My goal was to find, among 8 silver-doped crystals, one whose change in volume per atom comes to -1.20 % within 0.09 %. I ran PBE calculations in the unnamed code for one candidate at a time. From earlier calculations, the distance to the site's neighbours of each candidate is already known:

| candidate | crystal structure | defect | mean distance to neighbours (Å) |
|---|---|---|---|
| Zn7CdS8 | P3m1 | Ag-doped, cell of 64 atoms | 2.48 |
| Cd8Au5 | I-43m | Ag-doped, cell of 26 atoms | 3.09 |
| Mg6AlSn | P-6m2 | Ag-doped, cell of 24 atoms | 3.09 |
| CoNi3Si8 | Cmmm | Ag-doped, cell of 24 atoms | 2.52 |
| Mg2SiO4 | spinel | Ag-doped, cell of 56 atoms | 2.25 |
| HfTiSi2 | Pmc2_1 | Ag-doped, cell of 32 atoms | 2.78 |
| ZrTi3Si4 | Pm | Ag-doped, cell of 32 atoms | 2.72 |
| MgZnO2 | P-4m2 | Ag-doped, cell of 32 atoms | 2.22 |

From what we already know about silver-doped crystals, a smaller change in volume per atom usually comes with a larger distance to the site's neighbours. That guided the next pick.

I started with Ag-doped Zn7CdS8, whose change in volume per atom came out at -0.43 %. That was too high. I tried Ag-doped CoNi3Si8 next, with a distance to the site's neighbours of 2.52 Å, which is larger, and found 4.68 %. The result for Ag-doped CoNi3Si8 moved away from the target, against the rule of thumb, so the distance to the site's neighbours clearly isn't all that counts. I carried on with the search. As the result is too high, a candidate with a larger distance to the site's neighbours is taken next. For Ag-doped Mg6AlSn (3.09 Å), the calculation gives -1.20 %. That makes this the crystal I was after, matching -1.20 % closely enough.